Which of 13 crystals that contain magnesium had an elastic constant C12 of 78.00 GPa, within 3.00 GPa? We calculated one candidate after another with MACE-MPA-0 in MACE 0.3.16. The table below lists the formation energy of each candidate from earlier calculations.

```
candidate      structure  formation energy (eV/atom)
Y2Mg3P4            P-43m                       -0.71
Sr2Li2Mg2O5        P-3m1                       -2.46
MgGa2Sb2            R-3m                       -0.15
Mg2ZnHgS4          I-42m                       -0.94
MgSc2PbO6          P-6m2                       -2.50
MgCdHg8Se10         P3m1                       -0.36
Mg2SiO4           spinel                       -2.89
Mg3Te2S            P-3m1                       -0.96
PrMgCd2          Heusler                       -0.34
Mg2Zn2CdO5           R3m                       -1.93
Mg3Hg2Se5          I-4m2                       -0.83
Mg2ZnHgO4           P4mm                       -1.75
MgSe         zinc blende                       -1.26
```

Among crystals that contain magnesium, earlier results had shown that the elastic constant C12 was mostly lower where the formation energy was higher. We used this to pick candidates.

The search began with Mg2ZnHgS4, at 51.27 GPa. This was too low, so the next candidate had a lower formation energy: MgSe, at -1.26 eV/atom. It gave 42.09 GPa. Against the rule, the result for MgSe was further from the target. Factors other than the formation energy played a part, and the search went on. To bring the value up, we picked Mg2Zn2CdO5, with a lower formation energy of -1.93 eV/atom, and obtained 77.62 GPa. This was the crystal the search had been looking for, found after three runs.